## Screening of films that contain tin for a target electron affinity

The question is which of 14 films that contain tin has an electron affinity of 3.09 eV, within 0.07 eV. The electron affinity is calculated for one candidate at a time with PBEsol in GPAW 26.7.0.

The band gap of each candidate is known from earlier calculations and is listed in the following table.

| candidate | crystal structure | film | band gap (eV) |
|---|---|---|---|
| Si4GeSn(010) | Cm | 4.0 Å, H-capped | 2.0 |
| Ge2Sn(11-20) | P-3m1 | 6.3 Å, H-capped | 1.0 |
| Si2Ge2SnC(100) | Imm2 | 3.6 Å | 0.8 |
| MgSn2Br6(10-10) | P-31m | 18.5 Å | 1.8 |
| Sr2TiSnO6(100) | I4/m | 11.2 Å | 2.8 |
| TlSn2SbO6(010) | Amm2 | 8.6 Å | 1.6 |
| Ca2SnO4(010) | Pbam | 4.8 Å | 2.5 |
| SnSe2(110) | I-42d | 8.2 Å | 1.1 |
| ZnSnP2(110) | I-42d | 7.9 Å | 0.6 |
| Ge4SnTe5(010) | Cm | 6.3 Å | 0.3 |
| BaAg2SnSe4(010) | I222 | 7.4 Å | 1.3 |
| GeSnO4(001) | – | 8 Å, O at the surface | 1.0 |
| GeSn3C2(11-20) | P3m1 | 3.8 Å | 0.6 |
| GeSnPb3C3(11-20) | P3m1 | 7.9 Å | 0.4 |

For films that contain tin, previous calculations indicate that the electron affinity is mostly smaller where the band gap is larger. The candidates are selected on this basis. The search begins with BaAg2SnSe4(010). Its electron affinity is 4.03 eV. The result exceeds the target. The next candidate is therefore MgSn2Br6(10-10), whose band gap is larger at 1.8 eV. Its result is 4.01 eV. Being above the target, the result points to a crystal with a larger band gap. For Ca2SnO4(010), with 2.5 eV, the calculation gives 2.28 eV. Joining the two most recent results by a straight line indicates a band gap of about 2.2 eV. Among those left, Si4GeSn(010) (2.0 eV) lies nearest and gives 3.04 eV. Since this crystal matches the target of 3.09 eV, the search concludes with it.